Calculations with VASP 6.6.1 at the LAK level were carried out candidate by candidate to find which of 10 crystals of space group P3m1 that contain antimony has a volume per atom of 32.70 Å³ within 0.50 Å³.

The previously known mean atomic masses of the candidates are collected in the following table.

```
candidate   mean atomic mass (u)
GaBSbP                     58.32
Al2GaSb3                   81.49
GaInSb2                   107.02
InBSbP                     69.59
AlBSbP                     47.63
Al2InSb3                   89.01
Al3SbN2                    38.45
Ga3SbPN                    62.65
Ga2SbN                     68.80
Al2GaB3Sb6                 73.89
```

For crystals of space group P3m1 that contain antimony, earlier results indicate that the volume per atom is mostly larger where the mean atomic mass is higher. We use this to guide the choice.

For the first candidate, GaInSb2, the calculation gives 34.06 Å³. With the result above the target, we turned to Al2InSb3, whose mean atomic mass of 89.01 u is lower, and found 32.88 Å³. The search therefore ends with this crystal, which is the one that was sought.